To find the biaxial strain in the (001) plane at which Mg3Zn2Cd3O8 (Pmm2) attains a minimum direct gap of 0.84 eV, within 0.01 eV, we performed a series of PBE calculations with VASP. Since runs are possible only at -3, -1.5, 0, +1.5 and +3 %, the answer is restricted to these values.

The search started from 0 %, which gives a value of 0.93 eV.

This value is too high, and since a single run does not show in which direction to proceed, a second calculation was performed at −3 %, giving 0.96 eV.

As the last step went in the wrong direction, we turned to the other side and calculated at +3 %, which gives 0.85 eV.

This is close enough to the target of 0.84 eV to fall within the tolerance, which ended the search.

A complete record of the runs discussed above is given in the table that follows, in the order of their execution.

| strain (%) | minimum direct gap (eV) |
|---|---|
| 0 | 0.93 |
| −3 | 0.96 |
| 3 | 0.85 |